**Search among crystals of space group P-6m2 for a given phonon-limited resistivity at 300 K**

Question: which of 15 crystals of space group P-6m2 has a phonon-limited resistivity at 300 K of 74.6 μΩ cm, within 3.0 μΩ cm? The phonon-limited resistivity at 300 K is calculated with PBEsol in the unnamed code, one candidate at a time.

The Drude plasma energy of each candidate, known from earlier calculations, is listed below.

<table>
<tr><th>candidate</th><th>Drude plasma energy (eV)</th></tr>
<tr><td>AlRu5</td><td>5.94</td></tr>
<tr><td>VRuGe</td><td>5.18</td></tr>
<tr><td>AlWC2</td><td>6.06</td></tr>
<tr><td>TiGa2Ag</td><td>3.92</td></tr>
<tr><td>LaAlGa</td><td>3.70</td></tr>
<tr><td>NiRu5</td><td>7.07</td></tr>
<tr><td>Ir3Mo</td><td>6.68</td></tr>
<tr><td>BaAlSi</td><td>3.44</td></tr>
<tr><td>Ru3Mo</td><td>7.06</td></tr>
<tr><td>Nb2WCN2</td><td>2.58</td></tr>
<tr><td>NbMo2CN2</td><td>4.17</td></tr>
<tr><td>IrRu3</td><td>8.00</td></tr>
<tr><td>Mo2AlC</td><td>4.39</td></tr>
<tr><td>Hf2TaN3</td><td>4.31</td></tr>
<tr><td>SrCdGe</td><td>3.07</td></tr>
</table>

Trend for crystals of space group P-6m2 from earlier results: higher Drude plasma energy, mostly lower phonon-limited resistivity at 300 K. The search follows this trend.

The first candidate is IrRu3. Its phonon-limited resistivity at 300 K comes out as 7.4 μΩ cm.

Too low. Moving to a lower Drude plasma energy, SrCdGe (3.07 eV) is calculated next and gives 83.8 μΩ cm.

From the last two results, a linear estimate places the target at a Drude plasma energy of about 3.66 eV. The candidate nearest to this is LaAlGa, with a Drude plasma energy of 3.70 eV. It gives 42.9 μΩ cm.

By a linear estimate, the target corresponds to a Drude plasma energy of roughly 3.21 eV. Of those left, BaAlSi, at 3.44 eV, is the closest and yields 74.2 μΩ cm.

This is within the tolerance of the target, so this crystal is the one sought.